Using r2SCAN-L in VASP 6.6.1, I searched for the biaxial strain in the (010) plane at which Cu2SiS3 (Cmc2_1) has a volume per atom of 17.676 Å³, within 0.020 Å³. Calculations are possible at 0, +0.75, +1.5 and +2.25 % only, and at no other setting.

A first calculation at 0 % gives 17.538 Å³. The current value is too low. From physics, stretching a crystal usually gives it more volume. The next setting is therefore +0.75 %, and there the value is 17.686 Å³. With this result the search is finished, after two runs in total.